A search over biaxial strain in the (001) plane for a given mean nearest-neighbour distance in Ba4Zr3HfO12 (Im-3m)

For Ba4Zr3HfO12 (Im-3m), we look for the biaxial strain in the (001) plane that brings the mean nearest-neighbour distance to 2.2254 Å, allowing a tolerance of 0.0020 Å. Each run is a calculation with PET-OMAD-S in UPET. The calculations are limited to a fixed set of settings, namely -2, -1, 0, +1 and +2 %, and no values in between are available.

The first calculation is done at -1 %. It gives 2.2410 Å.
The value so far is too high. Since stretching a crystal usually moves its atoms apart, the next setting should lie on the side this indicates, and so we take -2 %, which gives 2.2250 Å.
This is within the tolerance, and the search is complete after two runs.